The aim was to find the pressure at which the density of NiRuSi4 (R-3m) reached 5.519 g/cm³ within 0.010 g/cm³. This was determined from r2SCAN calculations in VASP. The grid of settings comprised 0, 3, 6 and 9 GPa only.

Starting at 0 GPa, we obtained 5.419 g/cm³. The result was too low. It is known that pressure raises the density. The search therefore moved to 3 GPa, and this run gave 5.513 g/cm³. This was within the tolerance, and the search ended.